# Determination of the biaxial strain in the (0001) plane required for a target in-plane stress in CuAu3Sn4 (P-3m1)

The aim was to identify the biaxial strain in the (0001) plane at which CuAu3Sn4 (P-3m1) has an in-plane stress of 1.462 GPa, within 0.300 GPa. To this end, PBE calculations were carried out with GPAW 26.7.0. The available settings are restricted to -2, -1, +1 and +2 %.

The search was started at +2 %, where 2.532 GPa was found. The value obtained so far was too high. Since more stretching needs more tensile stress, the search moved to +1 %, which gave 1.316 GPa.

The deviation from the target of 1.462 GPa is smaller than the tolerance, and the search was stopped at this point. Interpolation between the runs places a value of exactly 1.462 GPa at about +1.12 %.